### Finding the pressure at which ZrTiO4 (I4_1md) has the desired mean nearest-neighbour distance

Calculations with revTPSS, run in VASP, are used to find the pressure that gives ZrTiO4 (I4_1md) a mean nearest-neighbour distance of 1.9631 Å within 0.0010 Å. Runs may be made at 0, 3, 6, 9 and 12 GPa. No other settings are possible.

At 12 GPa, the first calculation yields 1.9566 Å.

It is known that pressure usually brings the atoms closer together. With the current value too low, this points to 9 GPa as the next setting, which gives 1.9631 Å.

Since this is within the tolerance, the search is closed, having taken two runs in total.